The goal is the biaxial strain in the (001) plane that brings the mean nearest-neighbour distance of ZrTi3O8 (Immm) to 1.985 Å, with a tolerance of 0.002 Å. The runs use rigid-ion Morse in LAMMPS 22 Jul 2025. We can run calculations only at -1, 0, +1 and +2 %.

Starting at 0 %, the calculation gives 1.970 Å.

The value so far is too low. Since stretching a crystal usually moves its atoms apart, the search moves to +2 %, which gives 1.995 Å.

A straight line through the last two runs reaches the target at about +1.2 %. The nearest available setting is +1 %, which gives 1.984 Å.

This lies within the tolerance of the target, so the search ends here.